Goal: find the share of Se replaced by Te at which the lattice parameter b of ZrSnSe2S2 (single layer) reaches 6.835 Å, within 0.020 Å. Calculations with PET-OMAD-S in UPET answer this. Possible settings: 0, 25, 50, 75 and 100 % only.

First run at 25 % gives 6.591 Å.

Too low. With one point the direction is unknown, so the next run is at 0 %, giving 6.523 Å.

The last change moved away from the target, so 50 %, on the other side, is next and gives 6.634 Å.

The last change moved toward the target without reaching it, so 100 % is next and gives 6.848 Å.

Close enough to 6.835 Å, and the search stops here.